This brief searches 13 point defects in crystals that contain silicon for one whose maximum gap near the Fermi level is 1.40 eV, to within 0.10 eV. Each candidate is calculated in turn with r2SCAN, using GPAW.

The distance to the site's neighbours of each candidate is known from earlier calculations and is listed below.

```
candidate,crystal structure,defect,mean distance to neighbours (Å)
TiSiN2O,P2_1,25% Sc,2.0446
SiGe,P-3m1,"Al-doped, cell of 32 atoms",2.4365
Si3Ge3N8,R3,"O-doped, cell of 28 atoms",1.8871
Si7Ge,P-43m,"P-doped, cell of 32 atoms",2.3435
Si7Sn,P-43m,"In-doped, cell of 32 atoms",2.5635
Ti2Si3C5,P3m1,"V-doped, cell of 30 atoms",1.9192
Mg2SiGeN4,Pc,"S-doped, cell of 32 atoms",2.3022
ZrSiC2,R3m,"In-doped, cell of 28 atoms",2.3076
SiGe2Sn,P-4m2,12.5% Ga,2.4517
SiGe4,C2/m,16.7% As,2.5048
Si2GeC,I-42d,"Sb-doped, cell of 32 atoms",2.5155
Si3N4,I-43d,"O-doped, cell of 28 atoms",1.8243
Si4SnC5,P3m1,"In-doped, cell of 40 atoms",2.1301
```

Earlier results indicate that, for point defects in crystals that contain silicon, the maximum gap near the Fermi level is mostly smaller where the distance to the site's neighbours is larger. The choice of candidates follows this pattern.

The first candidate is SiGe2Sn with 12.5% Ga, and its maximum gap near the Fermi level comes out as 0.30 eV. The value falls short of the target, so the next choice is S-doped Mg2SiGeN4, whose distance to the site's neighbours is smaller at 2.3022 Å. Its result is 3.13 eV. A linear estimate based on the last two results points to a distance to the site's neighbours of about 2.3936 Å, and Al-doped SiGe, the nearest remaining candidate at 2.4365 Å, yields 0.42 eV. Next comes P-doped Si7Ge, whose distance to the site's neighbours of 2.3435 Å is closest to the linear estimate of 2.3879 Å. Its result is 0.51 eV. The result lies below the target. The next candidate therefore has a smaller distance to the site's neighbours: In-doped ZrSiC2, at 2.3076 Å, which gives 1.35 eV. That matches the target of 1.40 eV, so this is the crystal that was sought.